### A search among crystals of space group P6_3/mmc for a chosen elastic constant C33

Of 9 crystals of space group P6_3/mmc, the aim was to identify one with an elastic constant C33 of 284.6 GPa, to within 10.0 GPa. The elastic constant C33 was obtained with PET-MAD-S 1.6 in UPET, candidate by candidate.

Before the search, the volume per atom of every candidate was available from earlier work, and these values were tabulated as follows.

```
candidate  volume per atom (Å³)
Zr2RuC                   15.654
Sn                       35.574
Zr2SN2                   14.596
Zr4AlN3                  14.308
Hf4AlN3                  13.604
CdSiPb                   23.454
Nb2BP                    14.169
Ag                       17.461
NaCuSi                   20.468
```

Among crystals of space group P6_3/mmc, earlier results had shown that a larger volume per atom was mostly accompanied by a lower elastic constant C33. I used this to choose the next candidate.

1. The calculation for Zr4AlN3, the first candidate, gave 261.3 GPa.
2. The value fell short of the target, and Hf4AlN3, whose volume per atom of 13.604 Å³ was smaller, was calculated next. It gave 278.3 GPa.

After two runs, Hf4AlN3 was found to meet the target with 278.3 GPa.